We determine the biaxial strain in the (110) plane at which Al2Cu (I4/mcm) attains a Drude plasma energy of 8.943 eV to within 0.010 eV, using PBEsol in the unnamed code. The accessible settings are restricted to 0, +1, +2 and +3 %.

The first run, at 0 %, gives 8.688 eV. The first run used a setting at one end of the available range and gave a value below the target, so only settings on one side remain. The next run, at +2 %, gives 8.915 eV. The last step went in the right direction but not far enough, so +3 % is next. It gives 8.942 eV. This lies within the tolerance, and the search ends after three runs.